I wanted to know at which pressure the lattice parameter c of CrMoB8 (C2/m) reaches 7.3676 Å, within 0.0030 Å. I answered this with calculations using PET-OMat-S in UPET. Only the settings 0, 3, 6 and 9 GPa are open to calculation here.

I started at 0 GPa, which gives 7.4345 Å. So far the value is too high. Since pressure usually shortens the lattice parameters, I moved to 6 GPa, which gives 7.3894 Å.

A straight line through the last two runs reaches the target at about 8.9 GPa. The nearest setting available is 9 GPa, which gives 7.3689 Å. That result lies close enough to the target of 7.3676 Å, and the search stops after three runs.